## Adjusting biaxial strain in the (001) plane to reach a target density for Zr4CN3 (Pm-3m)

This search looks for the biaxial strain in the (001) plane at which the density of Zr4CN3 (Pm-3m) equals 7.517 g/cm³ within 0.030 g/cm³. Each run is a PBEsol calculation in VASP. Calculations can be run at -2.4, -1.2, 0, +1.2 and +2.4 %, but not at values in between or beyond these.

Starting at 0 %, I get 7.224 g/cm³. At this point the result was too low. It is known that stretching a crystal usually lowers its density, so the next run used −2.4 % and gave 7.514 g/cm³. That is within the tolerance, so the search stops here.